The share of Ba replaced by Sr that gives BaSnO3 (cubic perovskite) a chosen volume per atom

For BaSnO3 (cubic perovskite), the aim is to locate the share of Ba replaced by Sr at which the volume per atom equals 13.541 Å³ within 0.050 Å³. The runs below were done with r2SCAN in VASP 6.6.1. For this question the available runs cover 0, 33.3, 66.7 and 100 % only.

Starting at 100 %, the calculation gives 13.454 Å³. The opening run sat at the end of the available range and fell short of the target. Only one direction is left to try, so 33.3 % follows, with a result of 13.915 Å³.

The results at 33.3 % and 100 % enclose the target. The run at 66.7 %, which lies between them, comes out at 13.686 Å³. Although 66.7 % and 100 % are adjacent settings whose results enclose the target of 13.541 Å³, neither falls within the tolerance, so the search finds no match. Of the two, 100 % comes closest at 13.454 Å³. A linear interpolation between them suggests the target would be reached near 88 %.